Target minimum direct gap of BP (wurtzite): scan over shear strain between [1-100] and [11-20]

We searched for the shear strain between [1-100] and [11-20] that brought the minimum direct gap of BP (wurtzite) to 2.443 eV, within 0.050 eV, using mBEEF calculations in VASP. Calculations were possible only at 0, +2.25, +4.5 and +6.75 %, so the search was restricted to these settings.

The first run, at 0 %, gave 3.067 eV.

The opening run sat at one end of the range of settings, and its result was too high. That left settings on one side only, and the run at +2.25 % that followed gave 2.802 eV.

A straight line through the last two runs reached the target at about +5.3 %. The nearest available setting was +4.5 %, which gave 2.472 eV.

This met the requirement, and no further runs were made.